Finding the biaxial strain in the (001) plane at which the volume per atom of FeCoNi4Pt2 (Pmmm) is 11.53 Å³, within 0.01 Å³, took several EAM calculations in LAMMPS, which I describe below. Runs are possible only at -1.6, -0.8, 0, +0.8 and +1.6 %, so that is the set of settings to choose from.

At -1.6 %, the first calculation came out at 11.47 Å³. Since the value was too low and stretching a crystal usually gives it more volume, the sensible next step was -0.8 %. It gave 11.53 Å³. Since this lies within the tolerance, the search was complete after two runs.